### Search over pressure for a target volume per atom in SiH9C3Cl (P2_1/m)

For SiH9C3Cl (P2_1/m), the goal is a volume per atom of 10.099 Å³ within 0.070 Å³, and the pressure that gives it is sought through HSE06+D3 calculations in VASP 6.6.1. The available settings were limited to 0, 0.5, 1 and 1.5 GPa.

With the setting at 0.5 GPa, the first result is 10.567 Å³.

With the value too high, the choice of the next setting follows from the fact that pressure lowers the volume per atom. It is 1 GPa, with a result of 10.132 Å³. That run, at 1 GPa, reaches 10.132 Å³ and so meets the target. In total, two runs were needed.